# Dependence of the volume per atom of GeSnN2 (Ima2) on biaxial strain in the (001) plane

At which biaxial strain in the (001) plane does the volume per atom of GeSnN2 (Ima2) come to 13.41 Å³, within a tolerance of 0.02 Å³? This is established through calculations with r2SCAN using GPAW. The set of permitted settings comprises -2.25, -1.5, -0.75 and 0 % and nothing beyond these.

The starting point is 0 %, which gives 13.91 Å³.

It is known that stretching a crystal usually gives it more volume. As the value at this stage is too high, the search proceeds to -0.75 %, which gives 13.75 Å³.

A straight line through the last two runs reaches the target at about -2.34 %. The nearest available setting is -2.25 %, which gives 13.42 Å³.

With this result the target of 13.41 Å³ is met within the tolerance, and the search is complete.